Selecting a crystal from crystals that contain magnesium by its volume per atom

Which of 13 crystals that contain magnesium has a volume per atom of 17.8 Å³, to within 0.5 Å³? To answer this, the volume per atom is calculated candidate by candidate with SevenNet-l3i5+D3(BJ), using SevenNet 0.13.0. The following table lists the mean atomic mass of each candidate, which is already known.

| candidate | structure | mean atomic mass (u) |
|---|---|---|
| Mg3ZnCd2Se3S3 | P31m | 58.0 |
| MgCd7O8 | R3m | 58.7 |
| MgCdSe2 | I-42d | 73.7 |
| MgCd2Sn3O6 | P4mm | 58.4 |
| NaMgBO3 | C2/c | 17.7 |
| Mg2GeSnO6 | Cc | 33.6 |
| NaMg2Ta3O10 | P4/mmm | 48.4 |
| MgGaInO4 | R3m | 39.0 |
| MgCd3O4 | Pm | 53.2 |
| MgSn5O6 | Pmm2 | 59.5 |
| Mg2CdO3 | P2_1/m | 34.8 |
| MgBe3Te4 | P-43m | 70.2 |
| Mg2SiGeN4 | Pc | 25.7 |

In earlier results for crystals that contain magnesium, those with a higher mean atomic mass have mostly shown a larger volume per atom too, and the selection of candidates relies on this.

The search starts with Mg2GeSnO6, whose volume per atom is calculated to be 12.9 Å³.

Because the last result is too low, we move to NaMg2Ta3O10, whose mean atomic mass of 48.4 u is higher. The calculation yields 14.0 Å³.

Since the result lies below the target, we turn to a crystal with a higher mean atomic mass, namely MgSn5O6 at 59.5 u. It gives 17.5 Å³.

This crystal thus meets the target within the tolerance, which concludes the search after three runs.